Selecting from crystals of four elements by longitudinal speed of sound

This record asks which of 8 crystals of four elements has a longitudinal speed of sound of 4.884 km/s, to within 0.100 km/s. The longitudinal speed of sound is calculated for one candidate at a time with MACE-MPA-0 in MACE 0.3.16. The candidates and their volumes per atom, as obtained in earlier calculations, are as follows:

| candidate | structure | volume per atom (Å³) |
|---|---|---|
| Rb2Y2S3O | Pm | 25.66 |
| LuYAl2O6 | Pm | 11.73 |
| HfTiRuN3 | P3m1 | 10.43 |
| ScIn2Cu3O6 | C2/m | 14.03 |
| Th2BiIO2 | P4mm | 22.52 |
| Ti2Cr2CN3 | Cmm2 | 8.78 |
| CsLiNb2O6 | P4/mmm | 13.58 |
| Al8CoNiIr2 | C222 | 15.17 |

Earlier results for crystals of four elements show that those with a larger volume per atom mostly have a lower longitudinal speed of sound, and this guided the choice of candidates. Starting with Rb2Y2S3O, the calculated longitudinal speed of sound is 4.351 km/s. With the result too low, the next choice is Al8CoNiIr2, which has a smaller volume per atom (15.17 Å³). The calculation gives 4.724 km/s. Draw a straight line through the last two results. It reaches the target near a volume per atom of 10.67 Å³. The closest remaining candidate is HfTiRuN3 (10.43 Å³), and it gives 4.900 km/s. The search ends with this crystal, whose result is within the tolerance.